Calculations with PET-MAD-S 1.6 in UPET are run on 12 crystals that contain cadmium, one after the other, until one has a transverse speed of sound of 1.63 km/s within 0.04 km/s.

Earlier calculations give the mean nearest-neighbour distance for each candidate. These values are listed below.

```
candidate,mean nearest-neighbour distance (Å)
MgCd5TeSe5 (Cm),2.644
ZnCdCu4Ge2Te8 (C2),2.594
Ga2CdS4 (Ama2),2.304
CdPbAs2 (P-4m2),2.662
Cd4HgSe5 (I-4m2),2.659
K4CdSb2 (R-3m),3.187
Cd2Ge2AsP3 (C2),2.407
CdPd2 (cubic Laves),2.782
CdSnPb2S4 (P4/mmm),2.913
Y3GaCdS7 (P6_3),2.512
Cd4TeSeS2 (P3m1),2.597
Sr2CdSe2F2 (P-4m2),2.567
```

The choice is guided by earlier results for crystals that contain cadmium. In these, the transverse speed of sound is mostly lower where the mean nearest-neighbour distance is larger.

A first calculation on CdPbAs2 gives 1.69 km/s. The result exceeds the target. We move to CdPd2, with a larger mean nearest-neighbour distance of 2.782 Å, and get 1.61 km/s. CdPd2 satisfies the target with 1.61 km/s. The search ends after two runs.